### Formation energy as a selection criterion for crystals of space group Pm

From a set of 11 crystals of space group Pm, a crystal with a formation energy of −0.9064 eV/atom is sought, with a tolerance of 0.0400 eV/atom. The formation energy is computed for one candidate at a time using PBE in Quantum ESPRESSO 7.5.

The mean nearest-neighbour distance of each candidate is known from earlier calculations and is listed below.

| candidate | mean nearest-neighbour distance (Å) |
|---|---|
| MgPd3N3F3 | 1.92 |
| CoNiSi4Ge2 | 2.33 |
| AlCu4Ag | 2.56 |
| ZnCd2CuO4 | 2.04 |
| NaLiMn2Te4 | 2.72 |
| NaLiMn2S4 | 2.31 |
| TiTa2VC2 | 2.10 |
| NaLiMn2Se4 | 2.47 |
| MgZn2CdO4 | 2.02 |
| Hf2Ti2CN | 2.16 |
| Pd4Pt2SiGe2 | 2.50 |

The selection of candidates is guided by earlier results for crystals of space group Pm, in which a larger mean nearest-neighbour distance mostly goes with a higher formation energy.

The search begins with TiTa2VC2. Its formation energy is calculated to be −0.6118 eV/atom.

Being above the target, this result points to a crystal with a smaller mean nearest-neighbour distance. MgZn2CdO4, whose mean nearest-neighbour distance is 2.02 Å, gives −1.5911 eV/atom.

Fitting a straight line to the last two points gives a mean nearest-neighbour distance of roughly 2.08 Å for the target. Among the candidates left, ZnCd2CuO4, with 2.04 Å, is closest. Its result is −0.8873 eV/atom.

The value agrees with the target of −0.9064 eV/atom within the tolerance, so this crystal is the one being looked for.